It is to be determined at which biaxial strain in the (001) plane the density of Ba2TiSnO6 (P4/mmm) reaches 6.41 g/cm³, within 0.02 g/cm³. This is answered by calculations with rigid-ion Morse in LAMMPS. Only the settings 0, +1.5, +3 and +4.5 % are available for runs.

At 0 %, a value of 6.64 g/cm³ is obtained in the first run.

So far the result is too high. It is known that stretching a crystal usually lowers its density. The search is therefore moved to +1.5 %, and 6.53 g/cm³ is obtained.

A linear estimate places the target at about +3.1 %. Since +3 % is the nearest setting available, the next run is made there, with a result of 6.41 g/cm³.

With this result inside the tolerance, the search is complete after three runs.